We want the strain along [0001] under uniaxial stress that brings the minimum direct gap of AlB2P3 (P3m1) to 1.905 eV, give or take 0.005 eV. Calculations with GLLB-SC, run in GPAW, are used to find it. These runs used structures relaxed previously with PBE. The set-up allows -1, -0.5, 0, +0.5 and +1 % only, so any answer has to come from one of these.

A first calculation at +1 % comes out at 1.859 eV.

Value too low on the first run, at the limit of the range. With only one side left to try, +0.5 % is the obvious next step. It returns 1.905 eV.

This meets the target of 1.905 eV to within the tolerance, and the search ends.